The task is to find the biaxial strain in the (10-10) plane at which the density of CdCO3 (R-3c) reaches 4.900 g/cm³, within 0.009 g/cm³. Each run is a PBE calculation in the unnamed plane-wave code. Only the settings -3.6, -2.4, -1.2 and 0 % are supported for runs.

Starting at 0 %, the run returns 4.772 g/cm³.

The result is too low, and because stretching a crystal usually lowers its density, the search moves to −2.4 %. This run gives 4.895 g/cm³. This value is close enough to the target, and the search stops here.